From a pool of 11 crystals of 5 elements, one candidate at a time is calculated with SevenNet-l3i5 in SevenNet 0.13.0, with the goal of finding a bulk modulus of 169.39 GPa to within 6.00 GPa. Previously computed values of the volume per atom are collected for all candidates in the following table.

| candidate | structure | volume per atom (Å³) |
|---|---|---|
| TaWMo2As2P2 | Pm | 15.9 |
| MnAlGaFeF10 | Cm | 13.0 |
| Hf2Si4SnPbO16 | Imm2 | 10.4 |
| HfNbCo4Mo2Si4 | Pm | 13.2 |
| Al2GaInSb2As2 | C2 | 28.2 |
| BaSrHfTiO6 | P4_2/mmc | 13.6 |
| Al3Ga5Te2Se2S4 | P1 | 27.1 |
| TaNb2Co3SiGe2 | Amm2 | 14.1 |
| MgZn2Si2GeP6 | Cm | 20.8 |
| Ca6Ti2ZnCoO12 | R32 | 12.4 |
| Mg2Sc2AlGaO8 | Pm | 11.3 |

For crystals of 5 elements, earlier data suggest that the bulk modulus is mostly lower where the volume per atom is larger, which is used to direct the search.

For the first candidate, Al2GaInSb2As2, the calculated bulk modulus is 52.58 GPa. Since the result lies below the target, the next candidate should have a smaller volume per atom. The choice is TaWMo2As2P2 (15.9 Å³), giving 161.98 GPa. Joining the two most recent results with a straight line indicates a volume per atom of roughly 15.1 Å³. TaNb2Co3SiGe2, at 14.1 Å³, is the closest remaining choice and returns 204.88 GPa. On the basis of the results obtained and the rule guiding the search, the sought crystal is expected to have a volume per atom between 14.1 Å³ and 15.9 Å³. None of the remaining untested candidates falls within this interval, and the search therefore ends without a match after three runs. The closest result was obtained for TaWMo2As2P2, at 161.98 GPa.